For Ti2NbCN2 (Immm), the surface energy should be 2.499 J/m², within 0.005 J/m². Which thickness of a film with (001) faces gives this? SevenNet-0 calculations in SevenNet are used to find out. The choice of setting is limited to 4.6, 9.1, 13.7 and 18.3 Å.

Start at 18.3 Å. The result is 2.394 J/m².

Run one used an end setting and came out too low. That leaves settings on one side only. Next is 9.1 Å, which gives 2.403 J/m².

The direction was right, but the step was too short. So we go on to 4.6 Å. The result is 2.497 J/m².

This meets the target 2.499 J/m². No further runs are needed.